To determine the strain along [001] under uniaxial stress at which SrCuO2 (Cmcm) attains a density of 5.40 g/cm³, within 0.01 g/cm³, a series of r2SCAN calculations was carried out in VASP. Only the settings -3.6, -2.4, -1.2 and 0 % can be examined, as the runs are restricted to these values.

The search begins at −2.4 %, where the value is 5.37 g/cm³. Because stretching a crystal usually lowers its density, a result that is too low points to the side of the range where −3.6 % lies, and the run at that setting gave 5.40 g/cm³. This is close enough to the target of 5.40 g/cm³, and the search ended after two runs.